### Search for the biaxial strain in the (001) plane that gives Ba2LaNbO6 (C2/m) a target minimum optical phonon frequency

Target: a minimum optical phonon frequency of 77.62 cm⁻¹ for Ba2LaNbO6 (C2/m), within 2.00 cm⁻¹, reached by adjusting the biaxial strain in the (001) plane. Each run is an r2SCAN calculation in the unnamed code. Only the settings -3.6, -2.4, -1.2 and 0 % can be used for runs.

First, 0 % is tried, giving 64.33 cm⁻¹.

The result from the first run, made at one end of the settings, is too low. The search is thus confined to one side, and −1.2 % follows. The value obtained is 76.25 cm⁻¹. This is within the tolerance of the target, and the search ends.